At what biaxial strain in the (100) plane does InGe2SbTe5 (Cm) have a volume per atom of 33.1 Å³, within 0.1 Å³? This is determined by calculation, using SevenNet-0 in SevenNet 0.13.0. Runs are limited to 0, +1.5, +3 and +4.5 %, and no intermediate settings are available.

At 0 % the result is 32.2 Å³. The value so far is too low. Since stretching a crystal usually gives it more volume, the next setting is +3 %, on the side this indicates. It gives 34.1 Å³.

A straight line through the last two runs reaches the target at about +1.4 %. The nearest available setting is +1.5 %, which gives 33.1 Å³. That is close enough to the target, and the search stops at this point.